The task is to find, among 10 films with (110) faces that contain nitrogen, one with a band gap of 1.93 eV to within 0.10 eV. I run PBE in VASP for one candidate after another.

I list below the known mean nearest-neighbour distance of the candidates, as obtained in earlier calculations.

```
candidate      crystal structure                    film  mean nearest-neighbour distance (Å)
TiNb2CN2(110)               I4mm                   4.4 Å                               2.0938
Al5As3N2(110)                  –  10 Å, N at the surface                               2.1748
ZrNbCN(110)               P4/mmm                   9.1 Å                               2.1878
MgSiN2(110)                I-42d                   4.9 Å                               1.7728
Zr2HfCN2(110)               I4mm                   4.6 Å                               2.2073
LiSi2N3(110)              Cmc2_1                  13.8 Å                               1.7586
B3P2N(110)                     –  10 Å, N at the surface                               1.7739
InN(110)             zinc blende                  10.7 Å                               2.1455
MoN(110)                  I4/mmm                   6.0 Å                               2.0208
LaTaN2F2(110)             Cmc2_1                   3.7 Å                               2.0417
```

Earlier results for films with (110) faces that contain nitrogen show that those with a larger mean nearest-neighbour distance mostly have a smaller value of band gap. I use this to choose the next candidate.

1. The first candidate is MoN(110), with a band gap of 0.00 eV.
2. That is too low, so I take a crystal with a smaller mean nearest-neighbour distance next: LiSi2N3(110), whose mean nearest-neighbour distance is 1.7586 Å. It gives 3.70 eV.
3. Too high, so I move to a larger mean nearest-neighbour distance and pick B3P2N(110) (1.7739 Å). The result is 0.73 eV.
4. Below the target. A crystal with a smaller mean nearest-neighbour distance comes next, MgSiN2(110) with 1.7728 Å, giving 1.94 eV.

With this crystal the search is complete after four runs.